# The pressure that gives ZrPbSeO2 (P4/mmm) a chosen volume per atom

At which pressure does the volume per atom of ZrPbSeO2 (P4/mmm) reach 19.26 Å³? A deviation of 0.09 Å³ is allowed. The runs use PBE in CP2K. The settings at which a calculation may be performed are restricted to 0, 3, 6 and 12 GPa.

At 3 GPa, the first run yields 18.75 Å³. So far the result was too low. It is known that pressure lowers the volume per atom. That pointed to 0 GPa as the next setting. The run gave 19.32 Å³. The target is 19.26 Å³, and this is within the tolerance. We stop here. For exactly 19.26 Å³, interpolation between the runs gives about 0.32 GPa.